## Looking among crystals of space group R3m that contain arsenic for a given estimated Vickers hardness

The target is an estimated Vickers hardness of 3.4 GPa, within 0.2 GPa, and the candidates are 11 crystals of space group R3m that contain arsenic. Calculations with PBEsol in the unnamed plane-wave code are run for one of them at a time. The table below gives the bulk modulus of the candidates, as found in earlier calculations.

```
candidate,bulk modulus (GPa)
Al5SbAs3P,69.6
GaIn6As7,56.8
In5SbAs3P,53.9
Al3InSb3As,54.4
AlB3As2P2,120.8
Al4GaAs5,71.7
Ga5SbAs3P,66.4
In7Sb3As4,48.8
B5SbAs3P,135.4
Al5AsP3N,91.1
GaInAs2,60.4
```

Earlier results for crystals of space group R3m that contain arsenic show that those with a higher bulk modulus mostly have a higher estimated Vickers hardness, and this guides the choice. First we calculate Ga5SbAs3P and obtain 5.9 GPa. Since the value is too high, we pick a candidate with a lower bulk modulus. That is In7Sb3As4, at 48.8 GPa, which yields 3.3 GPa. So this is the crystal in question, and no further candidates need to be checked.